At which biaxial strain in the (11-20) plane does the strain normal to the plane of MgTe (wurtzite) reach 2.06 %, within 0.20 %? Calculations with PBE in SIESTA answer this. The available settings are limited to -2, -1, +1 and +2 %.

A first run at +1 % yields −0.89 %. So far the result is too low, and because a crystal that is stretched in a plane usually gets thinner across it, the search moves to −1 %: 1.02 %. By a straight line through the last two runs, the target lies near −2.1 %. At −2 %, the nearest available setting, the result is 2.20 %. The result is within the tolerance, and the search stops.